# On the strain along [0001] under uniaxial stress required for a given c-axis lattice thermal conductivity at 300 K of GaInO3 (P6_3/mmc)

To find the strain along [0001] under uniaxial stress at which GaInO3 (P6_3/mmc) has a c-axis lattice thermal conductivity at 300 K of 11.95 W/(m K) (within 0.20 W/(m K)), I ran a series of PET-OMat-S calculations in UPET. Calculations can only be run at the following settings: -1.6, -0.8, 0, +0.8 and +1.6 %.

At 0 %, the calculation gives 14.22 W/(m K). Because the result is too high and the trend is not yet known, I ran a second calculation at -1.6 %. The result was 15.91 W/(m K). Drawing a straight line through the two most recent points puts the target near +2.15 %, so the next run is at +1.6 %, the closest setting available, and it yields 12.08 W/(m K). This lies within the tolerance, so the search ends here.